Finding the strain along [010] under uniaxial stress at which AlInCu2O4 (C2/m) reaches a given transverse strain

Exercise: at which strain along [010] under uniaxial stress does the transverse strain of AlInCu2O4 (C2/m) reach −0.32 %, within 0.03 %? We answer this with LDA calculations in VASP. Consider only -1.6, -0.8, +0.8 and +1.6 %, since runs at any other setting are not possible here.

The first run, at −0.8 %, gives 0.17 %. The value so far is too high. Since a crystal that is stretched in one direction usually shrinks across it, the next setting is +0.8 %. It gives −0.17 %. A linear estimate based on the last two runs gives about +1.51 %. At +1.6 %, the nearest available setting, the result is −0.34 %. Since this agrees with the target −0.32 % within the tolerance, the search stops here.